This experiment searches 14 point defects in crystals that contain oxygen for a change in volume per atom of 0.820 %, with a tolerance of 0.200 %. The change in volume per atom of each candidate is obtained separately with PET-OMat-S in UPET 0.3.1. The distance to the site's neighbours of each candidate is known from earlier calculations and is listed below.

| candidate | crystal structure | defect | mean distance to neighbours (Å) |
|---|---|---|---|
| KIr4O8 | I4/m | 12.5% F | 2.2979 |
| BaSr2MgGe2O8 | P-3m1 | F-doped, cell of 28 atoms | 2.1652 |
| ScAlGa2O6 | R3 | Mg-doped, cell of 40 atoms | 2.0973 |
| Zn5CdO6 | P3m1 | Cu-doped, cell of 36 atoms | 2.0043 |
| CaMoO4 | I4_1/a | 12.5% N | 1.8435 |
| SrTiO3 | cubic perovskite | 25% V | 1.9585 |
| Zn3Cd2O5 | R3m | Al-doped, cell of 30 atoms | 1.8330 |
| LuYO3 | P-3m1 | Sr-doped, cell of 30 atoms | 2.5528 |
| MgZn2CdO4 | R3m | Bi-doped, cell of 32 atoms | 2.2565 |
| W3MoO12 | P4 | 4.17% N | 1.8364 |
| BaYCu2O5 | P4/mmm | Co-doped, cell of 36 atoms | 1.9590 |
| TiFeO3 | R3c | Pb-doped, cell of 40 atoms | 2.4379 |
| LiNbO3 | R3c | Ti-doped, cell of 40 atoms | 2.0182 |
| NaLi7O4 | P-43m | Ag-doped, cell of 48 atoms | 2.3685 |

Earlier work on point defects in crystals that contain oxygen shows that a larger distance to the site's neighbours is mostly found together with a larger change in volume per atom, and this is used to direct the search.

The calculation of Sr-doped LuYO3, as first candidate, yields 3.236 %.

Too high. Moving to a smaller distance to the site's neighbours, the search takes F-doped BaSr2MgGe2O8, whose distance to the site's neighbours is 2.1652 Å, and obtains 1.636 %.

On a linear estimate the target corresponds to a distance to the site's neighbours of about 1.9675 Å. Among those left, Co-doped BaYCu2O5 lies closest with 1.9590 Å. Its result is 0.669 %.

This crystal is therefore the one sought, and no further candidates are examined.